## Adjusting the strain along [0001] under uniaxial stress until SnC (P6_3mc) has the required minimum direct gap

The question is which strain along [0001] under uniaxial stress gives SnC (P6_3mc) a minimum direct gap of 1.298 eV, to within 0.010 eV. I answered it with LAK calculations in VASP. Geometries come from an earlier relaxation with PBEsol. Runs are only available at -1.2, 0, +1.2 and +2.4 %.

At 0 % the result is 1.532 eV.

Too high, but one run can't show which way to move. A second run at +2.4 %: 1.299 eV. This is within the tolerance, and the search is done.